# Search among crystals that contain zirconium by formation energy

Sought is the one among 12 crystals that contain zirconium whose formation energy equals -1.0888 eV/atom within 0.1000 eV/atom. Each candidate is calculated in turn with PBEsol using the unnamed code. For each candidate, earlier calculations provide the volume per atom:

| candidate | structure | volume per atom (Å³) |
|---|---|---|
| MgZrTiO5 | Cmc2_1 | 12.33 |
| ZrTiSi | P-62m | 17.17 |
| Ba3ZrTi2O9 | Cmm2 | 13.37 |
| Zr4SiO10 | R-3m | 10.26 |
| ZrSiC2 | R3m | 13.14 |
| Zr3NbN4 | P-6m2 | 11.41 |
| ZrHfTiAlN | Amm2 | 15.70 |
| ZrHf3Se8 | Amm2 | 23.03 |
| ZrHf2NbN4 | I-4m2 | 11.28 |
| ZrTa8Nb | P-1 | 18.02 |
| ZrHf2GeO8 | Amm2 | 10.82 |
| Zr2TiPb3O9 | Amm2 | 13.73 |

In earlier results for crystals that contain zirconium, those with a larger volume per atom were mostly the ones with a higher formation energy. This is used to pick the next candidate. The search begins with Zr3NbN4, which gives -1.7227 eV/atom. This is too low, so a crystal with a larger volume per atom comes next: Ba3ZrTi2O9, whose volume per atom is 13.37 Å³. It gives -3.2753 eV/atom. The result for Ba3ZrTi2O9 moved away from the target, against the rule of thumb, so the volume per atom is not all that counts. The search continues. For ZrTiSi, chosen for its larger volume per atom of 17.17 Å³ after a result that was too low, the calculation gives -0.8579 eV/atom. The last two results, joined by a straight line, point to a volume per atom of about 16.81 Å³. Taking ZrHfTiAlN (15.70 Å³), the closest remaining, gives -1.0411 eV/atom. With this crystal found, the search is complete after four runs.